The question was which of 12 crystals of space group P3m1 came to a band gap of 2.42 eV, within 0.10 eV. Candidates were calculated one after the other with HSE06 in VASP 6.6.1. The crystal structures had been relaxed with PBE before these calculations. Candidates, with their mean atomic mass already known:

```
candidate	mean atomic mass (u)
K2Mg2SbP	47
AlGa2Sb2P	73
ScAlBN3	21
Pb2TeS	144
Y2Al5BN8	27
SiGe15	70
YAl2InN4	39
In3B3Sb5As	88
B2SbAs	55
Zn4Hg4TeSe3S4	97
Si3Ge3Sn2	67
ScGaN2	36
```

Earlier results for crystals of space group P3m1 showed that those with a higher mean atomic mass mostly had a smaller band gap. This guided the choice of candidates. The first crystal calculated was In3B3Sb5As, with a result of 0.00 eV. Below target, so the search went to ScAlBN3, whose mean atomic mass of 21 u is lower. Result: 3.44 eV. Fitting a straight line to the last two results pointed to a mean atomic mass of about 41 u. Next was YAl2InN4, with 39 u, the nearest available. Result: 2.47 eV. That matched the target of 2.42 eV within the tolerance, and the search among crystals stopped here.